For Sc2In (P6_3/mmc), the biaxial strain in the (10-10) plane is changed until the volume per atom is 22.1 Å³, within 0.1 Å³. All runs are done with WC in SIESTA. Only the values -3.6, -2.4, -1.2 and 0 % can be sampled in the calculations.

At 0 %, the first run gives 22.5 Å³.

The value is too high at this point. We moved to −2.4 %, since stretching a crystal usually gives it more volume. The new value is 21.8 Å³.

The last two runs, joined by a straight line, point to about −1.4 %. At −1.2 %, the nearest available setting, the result is 22.1 Å³.

The value is within the tolerance. No further runs are needed. The search took three runs.